**Shear strain between [001] and [010] as a control on the mean nearest-neighbour distance of HfTi3Si8 (Imm2)**

This search targets a mean nearest-neighbour distance of 2.5136 Å, within 0.0009 Å, for HfTi3Si8 (Imm2). The variable is the shear strain between [001] and [010], and PBE calculations in GPAW supply each value. We restrict the runs to 0, +1.5, +3 and +4.5 %, and no intermediate settings are computed.

We begin at 0 % and obtain 2.5198 Å. With the first run at the edge of the range and its value too high, every remaining candidate lies on one side. The search turns to +3 % and obtains 2.5085 Å. A straight line through the last two runs reaches the target at about +1.6 %. The nearest available setting is +1.5 %, and it gives 2.5142 Å. With this result inside the tolerance, the search concludes.